At which share of Ga replaced by Al does the volume per atom of Hf2Ga (I4/mcm) reach 20.406 Å³, within 0.020 Å³? We answer this with PBE calculations in GPAW. The workflow accepts only 0, 25, 50, 75 and 100 % as settings, so the answer has to come from this list.

Our first run uses 50 % and returns 20.228 Å³.

The result falls short, and a single run does not tell us which way to move. A run at 0 % gives 20.008 Å³.

A straight line through the last two runs reaches the target at about 90 %. The nearest available setting is 100 %, which gives 20.480 Å³.

The linear estimate from the last two runs points to about 84 %, so we run the nearest setting, 75 %, and get 20.357 Å³.

Our runs at 75 % and 100 % enclose 20.406 Å³, but both miss it by more than the tolerance, and no setting lies between them. We therefore report 75 % as the closest, with 20.357 Å³. A linear estimate places 20.406 Å³ at about 85 %.